Goal: find which of 9 crystals of space group P-42m has a formation energy of −0.71 eV/atom, within 0.10 eV/atom. We calculate the formation energy one candidate at a time with SevenNet-0 in SevenNet. For each candidate, the volume per atom is already known from earlier calculations. The table collects these values.

| candidate | volume per atom (Å³) |
|---|---|
| MgCd2Cu3P4 | 18.59 |
| Mg2CdCu3P4 | 18.13 |
| ZnCd2Sb2P4 | 25.78 |
| Zr3HfSe8 | 23.81 |
| CaZn6CdS8 | 22.20 |
| ZrHf3O8 | 11.39 |
| Ga4SbAsP2 | 23.29 |
| Si5GeSn2 | 23.80 |
| Zr3HfO8 | 11.62 |

The choice follows a trend from earlier results: in crystals of space group P-42m, the volume per atom and formation energy mostly rise together, so a larger volume per atom points to a higher formation energy.

The calculation for Zr3HfO8, our first pick, gives −3.39 eV/atom. Below target, so a larger volume per atom is next: Zr3HfSe8 (23.81 Å³) gives −1.18 eV/atom. Too low. We pick ZnCd2Sb2P4 with a larger volume per atom of 25.78 Å³ and obtain 0.16 eV/atom. The search ends with no match after three runs. Judging by the results and the guiding rule, the wanted volume per atom lies between 23.81 Å³ and 25.78 Å³, but the untried candidates offer nothing there. The best result remains −1.18 eV/atom for Zr3HfSe8.